## Finding the strain along [001] under uniaxial stress that gives Si3Sn (Fmm2) a chosen mean nearest-neighbour distance

Let's find the strain along [001] under uniaxial stress at which the mean nearest-neighbour distance of Si3Sn (Fmm2) hits 2.4267 Å, within 0.0005 Å. We use UPET with PET-MAD-S 1.6 for each run. Keep in mind that runs are possible only at 0, +1, +2 and +3 %, and at no other setting.

We begin at 0 %, which gives 2.4196 Å. The result is too low. It helps to recall that stretching a crystal usually moves its atoms apart. Following that, we try +2 %, which gives 2.4269 Å. This result is close enough to the target of 2.4267 Å, which ends the search. Between the runs, we can interpolate: exactly 2.4267 Å would come at about +1.95 %.